Finding the right density among crystals that contain copper

Looking for a density of 4.19 g/cm³ within 0.20 g/cm³ among 10 crystals that contain copper, calculating one candidate at a time with AM05 in SIESTA.

The candidates with their known mean atomic mass:

| candidate | structure | mean atomic mass (u) |
|---|---|---|
| Cu3Ag | Cu3Au type | 74.6 |
| NaLi2CuO2 | I4mm | 22.1 |
| Cu2Sn | P4/nmm | 81.9 |
| InCu | CsCl type | 89.2 |
| ZrCu | Cmcm | 77.4 |
| CuCl | wurtzite | 49.5 |
| TiNb2Cu6Pt | P4mm | 81.0 |
| GaCuBTe4 | I-4 | 93.5 |
| Cu6SiSn | Pmm2 | 66.0 |
| TaCu | Cmcm | 122.2 |

Among crystals that contain copper, a higher mean atomic mass mostly goes with a higher density in earlier results. We use that to guide the choice.

We started with Cu2Sn. Its density comes out at 8.79 g/cm³. The last result is above the target, so the search moves to a lower mean atomic mass. NaLi2CuO2, with 22.1 u, gives 3.07 g/cm³. Below target. Next is CuCl, with a higher mean atomic mass (49.5 u). Result: 4.29 g/cm³. This is the crystal we were looking for, found after three runs.